### Dependence of the energy above the undeformed crystal of CsPbCl3 (cubic perovskite) on the biaxial strain in the plane normal to [001]

The aim is to find the biaxial strain in the plane normal to [001] at which the energy above the undeformed crystal of CsPbCl3 (cubic perovskite) reaches 4.8 meV/atom, within 0.6 meV/atom. Calculations with PBE in the unnamed code are used to answer this. Calculations are available only at the settings -3, -2.4, -1.8, -1.2 and -0.6 %.

The first run, at -2.4 %, gives 8.1 meV/atom.

At this stage the value was too high. It is known that the energy rises as the crystal is deformed further. The search therefore turned to -1.2 %, and the result was 1.9 meV/atom.

Because one of the runs at -2.4 % and -1.2 % is above the target and the other below it, the search continues at -1.8 %, between them, where the result is 4.5 meV/atom.

The result falls within the tolerance, which ends the search after three runs.